## CrFeAs2 (P-3m1): biaxial strain in the (0001) plane required for a target Fermi velocity

The aim is the biaxial strain in the (0001) plane that brings the Fermi velocity of CrFeAs2 (P-3m1) to 3.369 ×10⁵ m/s, within 0.020 ×10⁵ m/s. Calculations with WC in FLEUR answer this. The structures had been relaxed with PBE before these calculations. Calculations are available only at 0, +0.5, +1 and +1.5 %.

Starting at +1.5 %, the result is 3.137 ×10⁵ m/s.

The first run, at the limit of the available settings, gave too low a value. Only the settings on one side are left, and +1 % is tried next: 3.257 ×10⁵ m/s.

A linear estimate from the last two runs puts the target at about +0.53 %. The nearest setting available is +0.5 %, which gives 3.359 ×10⁵ m/s.

The result matches the target of 3.369 ×10⁵ m/s within tolerance, and no further runs are needed.